# A target substitution energy among carbon-doped crystals that contain boron

I look for a substitution energy of 1.813 eV, within 0.100 eV, among 10 carbon-doped crystals that contain boron. The calculations are done with PBEsol in Quantum ESPRESSO, one crystal at a time. I start from the distance to the site's neighbours of the candidates, which is known from earlier calculations:

```
candidate   crystal structure                     defect  mean distance to neighbours (Å)
Fe23B6                  Fm-3m  C-doped, cell of 29 atoms                             2.05
CrB                      Cmcm  C-doped, cell of 24 atoms                             1.72
SiB3                     Imma  C-doped, cell of 32 atoms                             1.77
Al3B5N8                    Cm  C-doped, cell of 32 atoms                             1.59
LaB6                    Pm-3m  C-doped, cell of 28 atoms                             1.68
Ca3BN3                 P4/mmm  C-doped, cell of 28 atoms                             1.43
BN                zinc blende  C-doped, cell of 54 atoms                             1.57
VB2                    P6/mmm  C-doped, cell of 24 atoms                             1.67
LaBN2                     P-1  C-doped, cell of 24 atoms                             1.51
Li3Zr2Ir3B                R3m  C-doped, cell of 36 atoms                             2.05
```

Earlier results tell me that, for carbon-doped crystals that contain boron, the substitution energy mostly goes down when the distance to the site's neighbours goes up. This guides which candidate I try next.

1. My first choice is C-doped Fe23B6, with a result of 0.799 eV.
2. Too low, then. I move to C-doped SiB3, whose distance to the site's neighbours is smaller at 1.77 Å, and get 1.787 eV.

The result lies within the tolerance of the target, which makes this the crystal I wanted.